For SiC (wurtzite), we look for the thickness of a hydrogen-capped film with (10-10) faces that brings the electron affinity to 1.60 eV, allowing a tolerance of 0.03 eV. Each run is an HSE06@PBE calculation in GPAW. Before these calculations, the structures were relaxed with a different method, PBE. Calculations can be run only at the settings 5.4, 8, 10.7 and 13.4 Å.

We start with 5.4 Å and obtain 1.21 eV.

Since the first run sat at an extreme setting and gave too low a value, only one direction is left to search. The next run used 8 Å. It gave 1.59 eV.

With this, the target of 1.60 eV is met within the tolerance, and we stop.